Here we search 8 films that contain tellurium for one with an ionisation energy of 5.229 eV, with a tolerance of 0.020 eV. Each step is a PBEsol+D3 calculation in SIESTA 5.4.2 for a single candidate.

The table below lists the mean nearest-neighbour distance of each candidate, taken from earlier calculations.

```
candidate        crystal structure                    film  mean nearest-neighbour distance (Å)
HgCdTe2(100)                Pmn2_1                   4.6 Å                                2.750
Hg5TeSe4(100)                I-4m2                   6.6 Å                                2.656
CdTe(11-20)               wurtzite                   9.2 Å                                2.766
ZnHg2Te3(010)                 Imm2                  20.6 Å                                2.697
Zn3Te2Se(11-20)               P3m1                   4.3 Å                                2.503
HgTe(10-10)               wurtzite                   4.0 Å                                2.756
Zn2TeSe(10-10)                   –  7 Å, Se at the surface                                2.459
ZnTe(10-10)                      –  7 Å, Te at the surface                                2.581
```

Among films that contain tellurium, earlier results show that the ionisation energy is mostly lower when the mean nearest-neighbour distance is larger. This guides our choice of candidate. We start with Zn3Te2Se(11-20). The calculation gives 5.541 eV. The result is above the target. Following the rule of thumb, we move to a larger mean nearest-neighbour distance and choose Hg5TeSe4(100) (2.656 Å), which gives 5.159 eV. Too low. The next candidate should have a smaller mean nearest-neighbour distance, so we take ZnTe(10-10), at 2.581 Å, and get 5.236 eV. This lies within the tolerance, so the search ends with this crystal.